Which of the crystals of space group Pm had the transverse speed of sound we wanted

The search ran over 12 crystals of space group Pm, looking for a transverse speed of sound of 2.842 km/s within 0.090 km/s. Candidates were calculated one after another with PET-MAD-S 1.6 in UPET.

What we knew going in was the mean atomic mass of each candidate, shown below.

```
candidate      mean atomic mass (u)
Cd4TeSeS2                        90
Zr5HfN4                          69
Si3GeSn2N8                       36
Na8Tl2Br2ClF7                    46
Ga8Sb2As3P3                      70
Mg4Ga2Ag2Se7S                    65
Zn6TeSe3S2                       68
Hf2Te3Se                        136
Mg6Al3BS12                       28
TiSi4GeN8                        25
Zn4TeSeS2                        67
Al5InAs6                         58
```

Earlier work on crystals of space group Pm had shown that a higher mean atomic mass mostly meant a lower transverse speed of sound, so we chose accordingly.

The first candidate was Mg6Al3BS12, and its transverse speed of sound came out as 3.323 km/s. The value was too high. Next came Si3GeSn2N8, a crystal with a higher mean atomic mass (36 u), and it gave 3.959 km/s. This time the rule of thumb failed. Si3GeSn2N8 took us further from the target, so the mean atomic mass was not all that counted. We kept going. With the result above the target, we chose Ga8Sb2As3P3, which had a higher mean atomic mass at 70 u, and got 2.870 km/s. That matched the target of 2.842 km/s, and the search ended after three runs.